This section shows how the pressure needed for a lattice parameter a of 10.297 Å in S (R-3) can be found by calculation. We accept a deviation of 0.040 Å and use HSE06+D3 in VASP. It should be kept in mind that runs are possible at 0, 2, 4 and 8 GPa and at no other settings.

The first run, at 0 GPa, gives 10.923 Å.

Our result is too high, and we use what is known to decide the next step. As pressure usually shortens the lattice parameters, the appropriate setting is 4 GPa. With it we obtain 10.301 Å.

The value agrees with the target of 10.297 Å within the tolerance, which concludes the search after two runs.